Search of crystals that contain vanadium for a set value of effective hole mass

Among 8 crystals that contain vanadium, one with an effective hole mass of 1.772 mₑ is wanted, to within 0.070 mₑ. The effective hole mass is obtained for each candidate in turn with AM05, using VASP 6.6.1.

Values of the band gap for all candidates, obtained in earlier calculations, are collected in the table below.

| candidate | band gap (eV) |
|---|---|
| LuYV2O8 (I-4) | 2.6 |
| VCu3SeS3 (R3m) | 1.0 |
| YV2GaO8 (I-4) | 1.8 |
| K2VAgTe4 (Fddd) | 0.6 |
| YV2InO8 (I-4) | 2.0 |
| YV2AlO8 (I-4) | 2.0 |
| LuScV2O8 (I-4m2) | 2.7 |
| VCu3Se3S (R3m) | 0.8 |

Previous work on crystals that contain vanadium shows that a larger band gap usually goes with a larger effective hole mass. Within crystals that contain vanadium, this serves as a guide when choosing which candidate to calculate.

1. First, VCu3SeS3 is calculated, giving an effective hole mass of 0.656 mₑ.
2. Too low, so the search moves to a larger band gap. YV2GaO8, at 1.8 eV, yields 1.771 mₑ.

The crystal sought has therefore been found, after two runs.